We want the share of Al replaced by Ge at which AlNi (CsCl type) has a mean nearest-neighbour distance of 2.492 Å, give or take 0.003 Å. I used HSE06 in the unnamed plane-wave code to find it. The settings available to me are 0, 25, 50, 75 and 100 %, and nothing in between.

Starting at 25 %, I got 2.484 Å. The result falls short of the target. One run can't tell me which way to move, so I tried 50 % as well. It came out at 2.492 Å. This is close enough to 2.492 Å. The search ends after two runs.